The task is to find the strain along [111] under uniaxial stress at which ZnS (zinc blende) has a band gap of 2.209 eV, within 0.008 eV. Each trial is a PBE calculation in FLEUR. The crystal structures had been relaxed beforehand with PBEsol. Runs are available at 0, +0.8, +1.6 and +2.4 % only, so the answer must be sought among these settings.

We begin at +1.6 % and obtain 2.143 eV. This is too low, and a single run cannot tell us which way to go, so a second run is made at 0 %. It gives 2.224 eV. The target lies between the results at 0 % and +1.6 %, so the next run is at +0.8 %, between the two. It gives 2.186 eV. The neighbouring settings 0 % and +0.8 % give results on either side of the target of 2.209 eV, and neither is within the tolerance. Of the two, 0 % comes closer, with 2.224 eV. If the result varied linearly between them, the target would be reached at about +0.32 %.

Collecting the runs together in the order in which they were made gives the following table.

```
strain (%),band gap (eV)
1.6,2.143
0,2.224
0.8,2.186
```